PBE calculations in GPAW locate the thickness of a film with (10-10) faces that gives AlAuO2 (P6_3/mmc) an electron affinity of 4.609 eV, within 0.008 eV. The setup permits calculations at 5.1, 7.6, 10.2 and 12.7 Å and at no other settings.

We start at 7.6 Å and obtain 4.576 eV.
Too low. Since one point does not fix the direction, a second run at 12.7 Å follows and yields 4.630 eV.
The target lies between the results at 7.6 Å and 12.7 Å, so the next run uses 10.2 Å, between them. It gives 4.609 eV.
That result meets the tolerance, and the search ends after three runs.